### Which biaxial strain in the (0001) plane gives Ge2SnN4 (R3m) the band gap we want?

Using PBE in Quantum ESPRESSO, I look for the biaxial strain in the (0001) plane at which the band gap of Ge2SnN4 (R3m) equals 0.37 eV, within 0.02 eV. Keep in mind that the calculations cover just 0, +0.8, +1.6 and +2.4 %. Values in between were not computed.

At 0 %, the first result is 0.75 eV. Too high on the first run, at a setting that cannot be pushed further: so the remaining candidates all lie on one side. The next run uses +1.6 % and gives 0.51 eV. I fit a straight line to the last two runs and read off about +2.53 %. The run at +2.4 %, the nearest available setting, gives 0.38 eV. This is within the tolerance of the target, so I stop here after three runs.